Among 8 crystals that contain indium, I looked for one with an effective hole mass of 0.100 mₑ, within 0.020 mₑ. I calculated the effective hole mass with rSCAN in GPAW, one candidate at a time. I took the crystal structures as relaxed with PBE and did not relax them again.

The table below lists the band gap of each candidate, taken from earlier calculations.

```
candidate,structure,band gap (eV)
InBN2,P3m1,1.031
Al2InBN4,Pm,2.412
Zn2In2O5,P6_3/mmc,1.146
AlIn2As2P,Cm,0.885
AlGaInP3,Imm2,1.764
AlGaInN3,P3m1,1.114
AlGa4InAs6,C222,0.692
Al5InP6,Cm,2.129
```

For crystals that contain indium, the earlier data suggest a pattern: the band gap and the effective hole mass mostly rise together. So when I needed a larger effective hole mass, I looked at candidates with a larger band gap.

First I calculated AlGaInP3 and got 0.253 mₑ.

That is too high, so I moved to a crystal with a smaller band gap: AlGaInN3, at 1.114 eV. It gave 0.608 mₑ.

AlGaInN3 did not follow the rule of thumb: its result moved away from the target. So the band gap is only part of the picture, and the search continued. Since the result was too high, the next candidate needed a smaller band gap. I chose AlGa4InAs6, with 0.692 eV, and got 0.108 mₑ.

With this result within the tolerance, the search is over after three runs, and this is the crystal I was after.